The task is to pick from 10 crystals of space group P4mm the one whose maximum zone-centre phonon frequency without LO shift comes within 20 cm⁻¹ of 587 cm⁻¹. Calculations with MACE-MPA-0 in MACE are run for one candidate at a time. We begin with the mean atomic mass, already known for each candidate and collected in the table.

```
candidate	mean atomic mass (u)
CeTi2Sn2Sb	99.2
CsNbO3	54.8
Al2CuRh	55.1
TiTaNbRu3	104.2
Zr2HfCrN4	58.6
NaTi2BiO6	42.4
Mn3Al5CdCu3	50.2
Mg2CdSnO4	43.0
AlNiRuMo	70.7
ZrTiGe2O6	38.0
```

For crystals of space group P4mm, earlier results indicate that mean atomic mass and maximum zone-centre phonon frequency without LO shift mostly run against each other. A higher mean atomic mass tends to mean a smaller value of maximum zone-centre phonon frequency without LO shift, and we let this steer the search.

1. For CeTi2Sn2Sb, our first candidate, the result is 191 cm⁻¹.
2. That falls short, so we pick a candidate with a lower mean atomic mass, namely Zr2HfCrN4 (58.6 u), which yields 594 cm⁻¹.

We have therefore found the crystal we were looking for, after two runs in total.